Goal: a strain normal to the plane of 0.162 % (within 0.030 %) for YHfC4 (Pmmm), reached by changing the biaxial strain in the (001) plane. Calculations were done with PBEsol in VASP 6.6.1. Only the settings -1, -0.5, +0.5 and +1 % were available for the runs.

Starting at +1 %, we obtained -0.265 %.

Because a crystal that is stretched in a plane usually gets thinner across it and the last result was too low, the next setting followed directly: +0.5 %. Its run gave -0.142 %.

The change was in the right direction and not large enough, so the next run went further, to -0.5 %, giving 0.145 %.

This was within the tolerance, so the search ended after three runs.